For TaO2F (P4/mmm), we seek the strain along [110] under uniaxial stress at which the uniaxial stress comes to −2.978 GPa within 0.300 GPa, using PET-OMAD-S calculations in UPET 0.3.1. Calculations are available only at -1.5, -0.75, +0.75 and +1.5 %, so the answer must be chosen from these settings.

At +1.5 %, the starting point, the result is 3.086 GPa. The value so far is too high. Since more stretching needs more tensile stress, the next run uses −0.75 %, which gives −1.497 GPa. A linear estimate from the last two results puts the target at about −1.48 %, so the run is made at −1.5 %, the closest setting available, and gives −3.086 GPa. This agrees with the target of −2.978 GPa within the tolerance, so the search ends after three runs.